Finding the biaxial strain in the (11-20) plane at which Ga6InAs7 (R3m) reaches a target mean nearest-neighbour distance

For Ga6InAs7 (R3m), which biaxial strain in the (11-20) plane brings the mean nearest-neighbour distance to 2.4360 Å? We accept a result within 0.0030 Å. Calculations are done with PET-MAD-S 1.6+D3(BJ), using UPET 0.3.1. The setting is limited to a fixed set. It can take -1.6, -0.8, 0, +0.8 and +1.6 %, and nothing in between.

The first run is at 0 %. It gives 2.4508 Å.

So far the value is too high. Physics helps here: stretching a crystal usually moves its atoms apart. The next run therefore uses −0.8 % and gives 2.4377 Å.

The tolerance is met, and no further run is needed.